What pressure puts the density of GaInSb2 (R3m) at 5.75 g/cm³? Within 0.02 g/cm³ is good enough. We try settings one by one with PBEsol in VASP 6.6.1. We can't pick any setting we like. We can run at 0, 1, 2 and 4 GPa, and only there.

We start at 0 GPa. That gives 5.62 g/cm³.

Right now we are too low. Here is the physics: pressure raises the density. That points to 1 GPa. The result is 5.74 g/cm³.

That is within the tolerance. We stop here.